The question considered is which pressure brings the static permittivity of AlBN2 (P3m1) to 8.9, with a tolerance of 0.1. It is answered by PBE calculations in VASP. Results exist for the settings 0, 5, 10 and 20 GPa only. Intermediate settings were not computed.

Starting at 5 GPa, the value obtained is 9.6.
Being too high, the result calls for a second run. With no direction known from one run, 20 GPa is chosen, giving 8.9.
As the result falls within the tolerance, the search is complete.